Starting from 8 crystals that contain zinc, candidates were calculated one by one with PBE in GPAW to find one with a minimum direct gap of 4.4 eV, within 0.1 eV. Relaxed structures were taken from prior r2SCAN calculations. The mean atomic mass of every candidate was already known and is listed below.

| candidate | mean atomic mass (u) |
|---|---|
| CdZnS2 (Ima2) | 60 |
| ZnCdTeSe (R3m) | 96 |
| ZnSnO3 (R3c) | 46 |
| MgZn3O4 (I-42m) | 36 |
| MgZnSi2O6 (C2/c) | 24 |
| CaZn2As2 (P-3m1) | 64 |
| ZnSe (zinc blende) | 72 |
| MgZnO2 (Cmmm) | 30 |

In earlier results for crystals that contain zinc, those with a higher mean atomic mass mostly had a smaller minimum direct gap, and this trend guided the search.

The search started from CaZn2As2, which gave 0.5 eV. This was too low, so a crystal with a lower mean atomic mass came next: MgZnSi2O6, with a mean atomic mass of 24 u. It gave 4.3 eV. This was the crystal that had been looked for, and the search ended after two runs.